**Search among point defects in crystals that contain sulfur for a target change in volume per atom**

A crystal with a change in volume per atom of 2.6 %, to within 0.2 %, is to be found among 9 point defects in crystals that contain sulfur. Each candidate is calculated in turn with rev-vdW-DF2 in VASP 6.6.1. Listed below, for each candidate, is the distance to the site's neighbours as obtained in earlier calculations.

\begin{tabular}{lrrr}
\hline
candidate & crystal structure & defect & mean distance to neighbours (Å) \\
\hline
Zr2Se3S & P3m1 & Br-doped, cell of 24 atoms & 2.8042 \\
PdPtTe2S2 & Pm & Br-doped, cell of 24 atoms & 2.6966 \\
Sb2S3 & Pnma & I-doped, cell of 40 atoms & 3.0369 \\
ZrWSeS3 & P3m1 & Fe-doped, cell of 24 atoms & 2.3992 \\
PdPtTeS & R3m & Sb-doped, cell of 28 atoms & 2.5723 \\
Pt3TeSe4S & Cm & Bi-doped, cell of 27 atoms & 2.7584 \\
HfSnS4 & P-3m1 & Al-doped, cell of 24 atoms & 2.4646 \\
TaMoSeS3 & P3m1 & Bi-doped, cell of 24 atoms & 3.0484 \\
GeSb2Te2S2 & R3m & Si-doped, cell of 28 atoms & 2.7014 \\
\hline
\end{tabular}

A trend known from earlier results for point defects in crystals that contain sulfur was used: a larger distance to the site's neighbours mostly goes with a larger change in volume per atom.

The calculation for the first candidate, Br-doped Zr2Se3S, yields -0.1 %.

A crystal with a larger distance to the site's neighbours is required, as the last value is too low. Bi-doped TaMoSeS3, whose distance to the site's neighbours is 3.0484 Å, yields 2.5 %.

The target of 2.6 % is met by Bi-doped TaMoSeS3, with 2.5 %.